## Finding a target density within crystals of space group P4/mbm that contain boron

Which of 13 crystals of space group P4/mbm that contain boron has a density of 5.76 g/cm³, within 0.40 g/cm³? Candidates are calculated one by one with PET-OMat-S in UPET 0.3.1.

For all candidates, the mean atomic mass is available beforehand:

\begin{tabular}{lr}
\hline
candidate & mean atomic mass (u) \\
\hline
Hf3B2 & 111 \\
CeB2C2 & 37 \\
Ta3B2 & 113 \\
LuB2C2 & 44 \\
GdB2C2 & 41 \\
Nb3B2 & 60 \\
Nb2CrB2 & 52 \\
Mg2NiIr5B2 & 109 \\
Ta2CrB2 & 87 \\
V3B2 & 35 \\
YB4 & 26 \\
MnFeB & 41 \\
Ti2CrB2 & 34 \\
\hline
\end{tabular}

For crystals of space group P4/mbm that contain boron, a higher mean atomic mass has mostly come with a higher density in earlier results, and the choice uses this.

A first run on GdB2C2 returns a density of 6.39 g/cm³. Too high. A crystal with a lower mean atomic mass comes next: V3B2, at 35 u. It gives 5.85 g/cm³. With this result, the crystal sought is identified.